Target: a mean nearest-neighbour distance of 3.0976 Å (tolerance 0.0009 Å) for Zr (bcc), adjusted through the pressure. Method: PBE, ABINIT 10.8.3. Within this data set, the setting takes the values 0, 0.5, 1 and 1.5 GPa only.

The initial calculation at 0.5 GPa yields 3.0912 Å.

It is known that pressure usually brings the atoms closer together. As the value so far is too low, the next run used 0 GPa and yielded 3.0971 Å. This value lies within the tolerance of the target, and the search stops here.